### Searching among crystals that contain lanthanum for a target formation energy

Which of 15 crystals that contain lanthanum has a formation energy of -0.717 eV/atom, within 0.100 eV/atom? The formation energy is calculated for one candidate at a time with PBEsol in the unnamed plane-wave code.

For each candidate, the mean nearest-neighbour distance from earlier calculations is given in the table below.

| candidate | structure | mean nearest-neighbour distance (Å) |
|---|---|---|
| Sr3Ca4La | Im-3m | 3.8219 |
| LaNb2CuO7 | I-4m2 | 2.0112 |
| LaNbPb2S3O3 | Pmm2 | 2.2643 |
| LaSc2BiO6 | R3 | 2.1212 |
| La2NiSiSe6 | P4/mmm | 2.5489 |
| Sr2LaNbO6 | Fm-3m | 2.2194 |
| LaAl6 | Pm-3m | 2.6709 |
| LaScNb2O8 | Cm | 1.9644 |
| La2Mn3Ir3Ge4 | P2/m | 2.5901 |
| La2MgHfO6 | R-3 | 2.1220 |
| LaFeBiO | P4/nmm | 2.5172 |
| La2SiGeO7 | Cm | 1.8130 |
| LaYSi2O7 | C2 | 1.7558 |
| La2NbVO8 | I-4 | 1.9016 |
| LaRuC | P4/nmm | 2.3961 |

The choice of the next candidate follows a tendency seen in earlier results for crystals that contain lanthanum, where a larger mean nearest-neighbour distance mostly goes with a higher formation energy.

For LaNbPb2S3O3, the first candidate, the formation energy comes out as -1.601 eV/atom. Since the result is too low, the next candidate should have a larger mean nearest-neighbour distance. We choose La2Mn3Ir3Ge4, with 2.5901 Å, and obtain -0.495 eV/atom. A linear estimate from the last two results places the target near a mean nearest-neighbour distance of 2.5247 Å. The closest remaining candidate is LaFeBiO (2.5172 Å), which yields -1.471 eV/atom. The result lies below the target. Moving to a larger mean nearest-neighbour distance, we calculate La2NiSiSe6 (mean nearest-neighbour distance 2.5489 Å) and find -0.941 eV/atom. The search ends here without a match for the target of -0.717 eV/atom. The results obtained so far, read alongside the guiding rule, indicate that the wanted crystal should have a mean nearest-neighbour distance between 2.5489 Å and 2.5901 Å. No candidate that remains untried has a mean nearest-neighbour distance in this interval. Of the crystals computed, La2Mn3Ir3Ge4 came closest, with a value of -0.495 eV/atom.